# Screening crystals of 5 elements for a target effective hole mass

Using r2SCAN+SOC in the unnamed code, we calculate the effective hole mass of 8 crystals of 5 elements one by one until one reaches 0.154 mₑ within 0.020 mₑ. Each candidate already has a calculated band gap, shown in the table.

<table>
<tr><th>candidate</th><th>structure</th><th>band gap (eV)</th></tr>
<tr><td>Cd2SiGeAs2P2</td><td>C2</td><td>1.160</td></tr>
<tr><td>ZnCu2SiSeS3</td><td>Cm</td><td>1.435</td></tr>
<tr><td>MgCuAgSiSe4</td><td>I-4</td><td>1.103</td></tr>
<tr><td>Zn3In3As2PTe3</td><td>Cm</td><td>0.535</td></tr>
<tr><td>BeCu2SiSeS3</td><td>Cm</td><td>1.586</td></tr>
<tr><td>MgZnSi2Sb2As2</td><td>C2</td><td>0.642</td></tr>
<tr><td>CaCu2SiSeS3</td><td>Cm</td><td>1.830</td></tr>
<tr><td>WPb3BrClO5</td><td>Cmcm</td><td>2.540</td></tr>
</table>

Earlier work on crystals of 5 elements shows the effective hole mass mostly rising together with the band gap, so candidates with a larger band gap are expected to have a larger effective hole mass.

1. MgCuAgSiSe4 comes first and gives 0.401 mₑ.
2. Since the value lies above the target, we choose a smaller band gap and calculate Zn3In3As2PTe3 (0.535 eV), which gives 0.162 mₑ.

This crystal meets 0.154 mₑ, and the search concludes.